Sb2S3 (R-3m): locating a target in-plane stress as a function of biaxial strain in the (0001) plane

For Sb2S3 (R-3m), the biaxial strain in the (0001) plane yielding an in-plane stress of 1.31 GPa to within 0.30 GPa is sought. PBE+D3(BJ) calculations with CP2K are used for this purpose. Calculations were restricted to -2.4, -1.2, +1.2 and +2.4 %.

The first run, at -2.4 %, gives -2.84 GPa. Because more stretching needs more tensile stress and the current value was too low, -1.2 % was chosen for the next run, giving -1.37 GPa.

From a straight line through the two most recent results, the target is expected at about +1.0 %. At +1.2 %, the nearest available setting, 1.26 GPa is obtained. This result is within the tolerance, so the search was concluded.

A complete list of the runs, in order of execution, is provided in the following table.

| strain (%) | in-plane stress (GPa) |
|---|---|
| -2.4 | -2.84 |
| -1.2 | -1.37 |
| 1.2 | 1.26 |